Using MACE-MPA-0+D3(BJ) in MACE, we search for the share of S replaced by Se at which the mean nearest-neighbour distance of Zn2CdHgS4 (Pm) comes to 2.4711 Å, allowing a deviation of 0.0060 Å. We can run the calculation only at 0, 25, 50, 75 and 100 %.

The first run, at 0 %, gives 2.3838 Å.

The search begins at one end of the available settings. The result lies below the target, which points the search inward. The run with 25 % follows and gives 2.4148 Å.

The last two runs, joined by a straight line, point to roughly 70 %. We choose 75 %, the nearest available setting, and find 2.4710 Å.

After three runs, the setting 75 % yields 2.4710 Å and so meets the target.